In this part I wanted to find out which of 13 films with (001) faces has an ionisation energy of 5.1 eV, within 0.2 eV. I calculated the ionisation energy for one candidate at a time with HSE06 in the unnamed plane-wave code. Before these calculations, I had relaxed the crystal structures with PBEsol.

Earlier calculations give the band gap for every candidate. I list them below.

| candidate | crystal structure | film | band gap (eV) |
|---|---|---|---|
| GdNbO4(001) | I4_1/a | 5.5 Å | 5.74 |
| La5Bi5Se2O18(001) | – | 10 Å, Se at the surface | 0.94 |
| Sr2NF(001) | – | 13 Å, F at the surface | 1.68 |
| Sr10H2N5F3(001) | – | 13 Å, H at the surface | 1.94 |
| LuGaO3(001) | C2/m | 11.9 Å | 3.23 |
| Si(001) | Cmcm | 12.7 Å, H-capped | 1.16 |
| Ti2SO3(001) | – | 9 Å, S at the surface | 3.17 |
| La5Bi5S2O18(001) | – | 10 Å, S at the surface | 1.25 |
| Ba2CuP2O8(001) | – | 13 Å, O at the surface | 3.67 |
| Ba2CuP2S2O6(001) | – | 13 Å, S at the surface | 1.35 |
| Ti2SeO3(001) | – | 9 Å, Se at the surface | 2.71 |
| Sr10N5Cl2F3(001) | – | 13 Å, Cl at the surface | 2.20 |
| MgTaNbO6(001) | P-42_1m | 9.2 Å | 3.31 |

Since earlier results for films with (001) faces show that a larger band gap mostly means a higher ionisation energy, I used the band gap to decide where to look next.

I began the search with Sr10H2N5F3(001) and obtained 3.0 eV.

The value was too low. I therefore picked MgTaNbO6(001), with a larger band gap of 3.31 eV, and got 8.8 eV.

A straight line through the last two results puts the target at a band gap of about 2.44 eV. Of the candidates left, Sr10N5Cl2F3(001) (2.20 eV) comes nearest, and it gave 3.6 eV.

The straight line through the two most recent results meets the target at a band gap of about 2.52 eV. The nearest candidate still left was Ti2SeO3(001) (2.71 eV), which gave 7.3 eV.

In the end, the search gave no crystal in the range I needed. My results and the search rule placed the wanted band gap between 2.20 eV and 2.71 eV, and none of the candidates still open to me has a value there. The nearest result I obtained belongs to Sr10N5Cl2F3(001), with 3.6 eV.